**Screening crystals of space group P2 that contain oxygen for a specified mean nearest-neighbour distance**

Target: a mean nearest-neighbour distance of 1.8966 Å ± 0.0070 Å. Candidates: 12 crystals of space group P2 that contain oxygen. Method: PBE, the unnamed code, one candidate per run.

For each candidate the mean atomic mass is known in advance. The table gives these values.

| candidate | mean atomic mass (u) |
|---|---|
| Li5In3O4 | 36.9 |
| In3Ag5O4 | 79.0 |
| HfTiV2O8 | 38.0 |
| WSn3O8 | 55.7 |
| LuScTaNbO8 | 51.8 |
| HfV2MoO8 | 42.0 |
| Ta4Sb3AsO16 | 59.2 |
| ZrSn3O8 | 47.9 |
| HfV2WO8 | 49.4 |
| SiGe2Sn3O12 | 40.1 |
| ZrTi3O8 | 30.2 |
| HfTi2SnO8 | 43.4 |

Earlier results for crystals of space group P2 that contain oxygen show that those with a higher mean atomic mass mostly have a larger mean nearest-neighbour distance. This guides the choice of candidates.

HfTiV2O8 is calculated first, giving a mean nearest-neighbour distance of 1.9280 Å. Above target. Next: ZrTi3O8, lower mean atomic mass (30.2 u). Result: 1.8982 Å. This crystal is therefore the one sought, and no further candidates are examined.